Finding a crystal with a given Debye temperature among crystals of three elements

We now ask which of 9 crystals of three elements has a Debye temperature of 520.40 K, within 10.00 K, calculating the Debye temperature for one candidate at a time with PBEsol in VASP 6.6.1.

From earlier calculations we already know the mean nearest-neighbour distance of each candidate, as listed in the following table.

\begin{tabular}{lr}
\hline
candidate & mean nearest-neighbour distance (Å) \\
\hline
NbCo2Pt (P4/mmm) & 2.607 \\
WSiC2 (P6\_3mc) & 1.928 \\
Cu2BrCl (P-4m2) & 2.325 \\
HfPdSi (half-Heusler) & 2.598 \\
AgPdSn2 (P-3m1) & 2.739 \\
Mg3ZnO4 (Cm) & 2.009 \\
La4As3N (Pm-3m) & 2.973 \\
ZrNbC2 (P-3m1) & 2.298 \\
TaWN (P4/nmm) & 2.176 \\
\hline
\end{tabular}

Earlier results for crystals of three elements show that those with a larger mean nearest-neighbour distance mostly have a lower Debye temperature, and this guides our choice among the candidates. For the first candidate, TaWN, the Debye temperature comes to 477.96 K. As the last result is too low, we pick Mg3ZnO4, whose mean nearest-neighbour distance of 2.009 Å is smaller, and find 514.15 K. With 514.15 K, Mg3ZnO4 meets the target of 520.40 K, after two runs in all.